### Finding the pressure that gives Ti2TaNbN4 (P2/m) a set mean nearest-neighbour distance

At which pressure does the mean nearest-neighbour distance of Ti2TaNbN4 (P2/m) come to 2.1480 Å? We accept results within 0.0010 Å. The calculations use PBE in VASP 6.6.1. Only the following settings are possible for the runs: 0, 4, 8 and 12 GPa.

We start at 12 GPa. The result is 2.1195 Å. The result was too low, so the setting had to change. From physics, pressure usually brings the atoms closer together. This points to 4 GPa, which gave 2.1377 Å. A linear estimate from the last two runs gives about -0.5 GPa. The closest setting we have is 0 GPa. The run there gives 2.1475 Å. This result is within the tolerance. The search took three runs in total.

Table of all runs, in the order they were carried out:

```
pressure (GPa)	mean nearest-neighbour distance (Å)
12	2.1195
4	2.1377
0	2.1475
```